Calculations in the unnamed code with r2SCAN are used here. They should find the biaxial strain in the (111) plane at which Cs2PtI6 (Fm-3m) reaches a density of 5.17 g/cm³, within 0.01 g/cm³. The choice of settings is fixed. Calculations can be done at 0, +0.8, +1.6 and +2.4 %, and at no other values.

The first run, at 0 %, gives 5.25 g/cm³. We know that stretching a crystal usually lowers its density. The current value is too high. This points to +1.6 % as the next setting. The result is 5.13 g/cm³. Next comes a linear estimate. The last two runs point to about +1.07 %. At +0.8 %, the closest setting, the result is 5.19 g/cm³. At this point the search stops. Neither +0.8 % nor +1.6 % is within the tolerance, although 5.17 g/cm³ lies between their results. The two are neighbours. Closest is +0.8 %, with 5.19 g/cm³. Interpolating linearly gives about +1.07 % for the target.

For reference, every run is listed below in sequence.

```json
[
  {"strain (%)": 0, "density (g/cm³)": 5.25},
  {"strain (%)": 1.6, "density (g/cm³)": 5.13},
  {"strain (%)": 0.8, "density (g/cm³)": 5.19}
]
```